**Finding the biaxial strain in the (11-20) plane that gives Zr2NbN3 (P-3m1) a target mean nearest-neighbour distance**

The target here is a mean nearest-neighbour distance of 2.273 Å for Zr2NbN3 (P-3m1), accepted within 0.001 Å. Runs at different values of the biaxial strain in the (11-20) plane are calculated with PBE in VASP until one meets it. The set of settings for which runs can be carried out is fixed to 0, +1.2, +2.4 and +3.6 %.

At 0 %, the first calculation gives 2.258 Å.

So far the value is too low. It is known that stretching a crystal usually moves its atoms apart, and this points to +2.4 % as the next setting. The run there returns 2.267 Å.

A straight line through the last two runs reaches the target at about +4.0 %. The nearest available setting is +3.6 %, which gives 2.273 Å.

This result is within the tolerance, so the search ends here.